### Ge2Se3S (C2): adjusting strain along [001] under uniaxial stress to obtain a required volume per atom

At which strain along [001] under uniaxial stress does the volume per atom of Ge2Se3S (C2) reach 26.961 Å³, within 0.030 Å³? This is determined here through r2SCAN calculations in the unnamed plane-wave code. The admissible settings are limited to -1.6, -0.8, 0, +0.8 and +1.6 %.

A first calculation is made at +0.8 %, with the result 27.391 Å³.

At this stage the result is too high. It is known that stretching a crystal usually gives it more volume. The search therefore moves to -0.8 %, where the value is 27.113 Å³.

A linear estimate from the last two results places the target near -1.67 %. At -1.6 %, the closest setting available, the value is 26.974 Å³.

The value is sufficiently close to the target of 26.961 Å³, and the search is complete after three runs.